Here I determine, with LDA calculations in VASP 6.6.1, the biaxial strain in the (0001) plane at which SiC (P-6m2) has a band gap of 1.521 eV within 0.009 eV. Only the settings -1.5, -1, -0.5 and 0 % can be calculated here.

The first run, at 0 %, gives 1.459 eV. The first run uses the setting at one end of the range and gives a value that is too low. Only settings on one side remain, so -1 % comes next. It gives 1.570 eV. Drawing a straight line through the last two results, I expect the target at about -0.56 %. At -0.5 %, the nearest setting, I get 1.515 eV. That is close enough to the target of 1.521 eV, and the search ends here.